For AlN (rock salt), we seek the share of Al replaced by Ti that brings the lattice parameter a to 4.1632 Å, allowing a deviation of 0.0080 Å. The values come from UPET calculations with PET-OMAD-S. Calculations are available at 0, 25, 50, 75 and 100 % and at no other settings.

A first calculation is made at 25 % and returns 4.0987 Å. The value falls short of the target, but one run alone does not reveal which way the setting should change. A second run at 0 % gives 4.0470 Å.

According to a straight line through the two most recent results, the target lies at about 56 %. Since the nearest setting available is 50 %, the next run is made there and gives 4.1581 Å. With this result inside the tolerance, the search stops here, having taken three runs.